Among 10 crystals that contain scandium, we look for a band gap of 1.66 eV, within 0.08 eV, by computing one candidate at a time with PBEsol in FLEUR. A preceding relaxation with r2SCAN provides the crystal structures used here. The table below lists the mean atomic mass, which we know in advance for all candidates.

| candidate | mean atomic mass (u) |
|---|---|
| YScNb2O8 (I-4) | 37 |
| ScInN2 (Cm) | 47 |
| Sc2AlInN4 (P3m1) | 36 |
| Sc2In2P3F3 (C2) | 47 |
| ScInCu2O4 (C2/m) | 44 |
| ScAlBN3 (P-3m1) | 21 |
| Y2ScInN4 (I-4m2) | 49 |
| YScN2 (R-3m) | 40 |
| Ba3Sc2HfO9 (P-3m1) | 55 |
| LaScAl2O6 (P4/mmm) | 33 |

The choice of candidates follows a trend seen in earlier results for crystals that contain scandium. In these, a higher mean atomic mass usually comes with a smaller band gap.

For Sc2In2P3F3, the first candidate, the calculation gives 0.42 eV. This is too low, so we turn to a crystal with a lower mean atomic mass: Sc2AlInN4, with a mean atomic mass of 36 u, gives 1.69 eV. This crystal fulfils the criterion, which concludes the search.